The aim is to find the biaxial strain in the (001) plane at which the volume per atom of Al2In5As6P (Imm2) reaches 25.833 Å³, within 0.020 Å³. This is determined from PBEsol calculations in VASP. Only the following settings can be computed: -1.5, -1, -0.5 and 0 %.

A first run at 0 % yields 26.204 Å³. The value so far is too high. Since stretching a crystal usually gives it more volume, the next setting is −1 %, which gives 25.964 Å³. From a straight line through the two latest points, the target lies at about −1.55 %. At −1.5 %, the nearest setting, the result is 25.840 Å³. With this result the target of 25.833 Å³ is met within the tolerance, after three runs in total.